I look among 9 crystals of space group C2/m that contain oxygen for one with a volume per atom of 13.138 Å³, to within 0.200 Å³. Each candidate is calculated in turn with r2SCAN in VASP 6.6.1. The mean atomic mass is already known for every candidate:

```
candidate	mean atomic mass (u)
Sr2CuAuO4	62.47
Si2GeSnO8	31.29
ZrGe3O8	36.43
Li5TaO5	26.88
Sc2Si2O7	23.46
La2TeSO2	78.25
LaTaPb2O6	83.03
Ca2LuRuO6	45.22
Cd2GeSn2O8	50.99
```

I go by a trend from earlier results for crystals of space group C2/m that contain oxygen: the ones with a higher mean atomic mass mostly also have a larger volume per atom.

The first crystal I calculate is Sr2CuAuO4, with a volume per atom of 15.091 Å³. Above target, so I go to Cd2GeSn2O8, with a lower mean atomic mass of 50.99 u, and get 13.716 Å³. Taking the last two results as a straight line, the target lies at a mean atomic mass near 46.16 u, so I calculate Ca2LuRuO6 (45.22 u) next: 12.681 Å³. No match found. I made three runs in total. The data so far and the search rule suggest the crystal should have a mean atomic mass from 45.22 u to 50.99 u, but every candidate left untried falls outside that range. The closest was Ca2LuRuO6 (12.681 Å³).